This section locates, by PBEsol+D3(BJ) calculations in VASP, the share of K replaced by Cs for which the band gap of KTlO (C2/m) equals 1.149 eV within 0.020 eV. Prior to these calculations, the structures were relaxed with r2SCAN. Calculations are available only at 0, 25, 50, 75 and 100 %.

We begin at 100 %, which gives 1.337 eV. At the extreme setting the first result was too high, which leaves settings on one side only. The next run, at 75 %, gave 1.298 eV. The last step went the right way, yet not far enough. A further run at 25 % gives 1.189 eV. From the last two runs, a linear estimate puts the target at about 7 %. The closest available setting is 0 %, which gives 1.096 eV. The search ends unsuccessfully: 0 % and 25 % are neighbours whose results enclose 1.149 eV, yet both miss the tolerance. Interpolating linearly gives about 14 %. Of the two, 25 % is closer, at 1.189 eV.